I looked for the biaxial strain in the (110) plane at which the density of RuO2 (rutile) hits 6.710 g/cm³ (tolerance 0.020 g/cm³), using GFN1-xTB in tblite. Runs are only available at -1.5, 0, +1.5 and +3 %.

First run at 0 %, result 6.979 g/cm³. Stretching a crystal usually lowers its density. With the current value too high, that points to +1.5 %, and the run there gives 6.849 g/cm³.

Drawing a straight line through the last two results gives about +3.1 %. At +3 %, the closest setting, the result is 6.717 g/cm³. That is close enough, so the search stops after three runs.